Calculations with PBEsol, run in GPAW, were set up to find the biaxial strain in the (110) plane at which the strain normal to the plane of CsSnBr3 (cubic perovskite) reached 0.899 %, give or take 0.090 %. Only a fixed set of settings was available for the simulations: -1, -0.5, +0.5 and +1 %.

The first run, at −0.5 %, gave 0.472 %. The value so far was too low. Since a crystal that is stretched in a plane usually gets thinner across it, the next run used −1 %, which gave 0.947 %. That settled it. The result lay within the tolerance, and two runs had been enough.